Matching a required formation energy within crystals that contain iron

This entry searches 12 crystals that contain iron for a formation energy of −0.31 eV/atom within 0.06 eV/atom, calculating one candidate at a time by PBEsol in Quantum ESPRESSO.

The table below gives the known mean atomic mass of all candidates.

| candidate | structure | mean atomic mass (u) |
|---|---|---|
| MnFeB2 | I-4m2 | 33.1 |
| FeCoB2 | Amm2 | 34.1 |
| GaFe3O | Pm-3m | 50.7 |
| FeAs | NiAs type | 65.4 |
| NaFeO2 | R-3m | 27.7 |
| Y2Fe2S3O3 | P-4m2 | 43.4 |
| Fe2AsBr | R3m | 66.6 |
| Y6FeCu3 | P-6 | 78.0 |
| FeCoSi4 | C2/m | 37.9 |
| La3Fe4Os4B6 | Fmm2 | 86.2 |
| Fe2Ni3Pt3 | P-4m2 | 109.1 |
| MnFeAs | P4/nmm | 61.9 |

Among crystals that contain iron, a higher mean atomic mass has mostly gone with a higher formation energy in earlier results. I let this guide which candidate to try.

I start with NaFeO2 and obtain −1.41 eV/atom.

To bring the value up I take Y6FeCu3, whose mean atomic mass of 78.0 u is higher. It yields −0.03 eV/atom.

From the last two results, a straight line points to a mean atomic mass of about 67.8 u. I take Fe2AsBr, whose mean atomic mass of 66.6 u is the closest remaining, and get 0.25 eV/atom.

This goes against the rule: Fe2AsBr lies further from the target than before. So mean atomic mass alone does not settle the matter, and I continue. To bring the value down I take Y2Fe2S3O3, whose mean atomic mass of 43.4 u is lower. It yields −1.59 eV/atom.

On a straight line through the last two results the target lies at a mean atomic mass of about 59.5 u, so I go to MnFeAs, which comes nearest among the rest at 61.9 u. It yields −0.19 eV/atom.

Since the result lies above the target, I choose a candidate with a lower mean atomic mass. It is GaFe3O (50.7 u), and the result is −0.28 eV/atom.

The search is complete after six runs, since this is the crystal sought.